This page tracks a search for the thickness of a film with (11-20) faces that brings the mean nearest-neighbour distance of VMoN2 (P-6m2) to 2.022 Å within 0.002 Å, with each run done in the unnamed code at the r2SCAN+D3(BJ)-ATM level. Because runs can only be done at 4.2, 5.6, 7 and 8.4 Å, the question has to be settled at one of these settings.

The first run, at 5.6 Å, gives 1.994 Å.

The value is too low, and one run cannot show which direction helps, so we add a run at 7 Å, giving 2.023 Å.

The result is within the tolerance, which completes the search after two runs.